We look for the biaxial strain in the (111) plane at which WS3 (ReO3 type) has a maximum zone-centre phonon frequency without LO shift of 399.43 cm⁻¹. A result within 3.00 cm⁻¹ of this counts as a match. All runs use r2SCAN in VASP 6.6.1. It helps to know from the start that runs are possible only at -2.4, -1.2, 0, +1.2 and +2.4 % and at no setting in between.

The first run, at 0 %, gives 355.56 cm⁻¹. The result is lower than we want, but one run cannot tell us the direction to take. We therefore make a second run at +1.2 %, which gives 351.09 cm⁻¹. That step moved us away from the target. So we turn around and try -2.4 %, on the other side, which gives 400.75 cm⁻¹. That result lies within the tolerance, and we can stop here. The search took three runs. To hit 399.43 cm⁻¹ exactly, we would need a setting of about -2.33 %, as an interpolation between the runs shows.